The task is to locate the biaxial strain in the (0001) plane at which Mg2TeS (P3m1) reaches an in-plane stress of 1.200 GPa, with a tolerance of 0.100 GPa. Calculations were done with SevenNet-0 in SevenNet 0.13.0. Runs are available only at -2, -1, +1 and +2 %.

First, at +1 %: 0.686 GPa. At this stage the value is too low. Given that more stretching needs more tensile stress, +2 % is the setting to try. It returns 1.253 GPa. That is within tolerance of the target, so the search stops here.